Our goal is a crystal with a substitution energy of 1.4 eV, allowing 0.1 eV either way. There are 15 phosphorus-doped crystals to choose from, and each calculation, done with PBEsol in the unnamed plane-wave code, covers one of them.

Earlier calculations give the change in volume per atom for each candidate, as listed here.

| candidate | crystal structure | defect | change in volume (%) |
|---|---|---|---|
| ZrN | rock salt | P-doped, cell of 32 atoms | 3.27 |
| Cd3SeS2 | Cm | P-doped, cell of 36 atoms | −0.75 |
| RbCd4As3 | R-3m | P-doped, cell of 32 atoms | −0.60 |
| Ti3Se4 | P6_3/m | P-doped, cell of 28 atoms | −0.35 |
| Hf5Te4 | I4/m | P-doped, cell of 27 atoms | −1.15 |
| Nb2C | CdI2 type | P-doped, −1% biaxial strain in the (0001) plane, cell of 27 atoms | 1.10 |
| Si3Ge3Sn2 | Cm | P-doped, cell of 32 atoms | −0.36 |
| Si2Ge | P3m1 | P-doped, cell of 54 atoms | −0.48 |
| Al2Ga3As5 | R3m | P-doped, cell of 40 atoms | −0.57 |
| Zn5HgSeS5 | P3m1 | P-doped, cell of 48 atoms | −0.02 |
| SiGe3Sn2 | P3m1 | P-doped, cell of 24 atoms | −0.41 |
| ZnO | rock salt | P-doped, cell of 54 atoms | 2.64 |
| GeO2 | P4_2/mnm | P-doped, cell of 48 atoms | 0.22 |
| CsRbIn2Te4 | C2 | P-doped, cell of 32 atoms | −1.80 |
| BaZnPdSb2 | P4/nmm | P-doped, cell of 30 atoms | −1.69 |

For phosphorus-doped crystals, earlier results show the change in volume per atom and the substitution energy mostly rising together, so a larger change in volume per atom suggests a higher substitution energy. That guides our choice.

The first candidate is P-doped Si3Ge3Sn2. Its substitution energy comes out as 0.3 eV.

This is too low, so a crystal with a larger change in volume per atom is chosen next: P-doped GeO2, with a change in volume per atom of 0.22 %. It gives 1.1 eV.

Since the result is too low, P-doped Nb2C comes next. Its change in volume per atom of 1.10 % is larger. The calculation gives 1.4 eV.

This crystal fits the target, and the search is done.